Finding the pressure that gives CsLuBr2Cl2 (R3m) its target density

The question for CsLuBr2Cl2 (R3m) is at which pressure its density reaches 4.509 g/cm³, within 0.020 g/cm³. We answer it with r2SCAN calculations in VASP 6.6.1. The choice is restricted to the settings we can actually run, which are 0, 0.5, 1, 1.5 and 2 GPa.

We start at 0 GPa and get 4.426 g/cm³. So far the result is too low. We know that pressure raises the density, so that points to 0.5 GPa as the next setting. It gives 4.512 g/cm³. Good enough: it is inside the tolerance band around 4.509 g/cm³, so no further runs are needed. An interpolation between the runs gives about 0.483 GPa as the setting for exactly 4.509 g/cm³.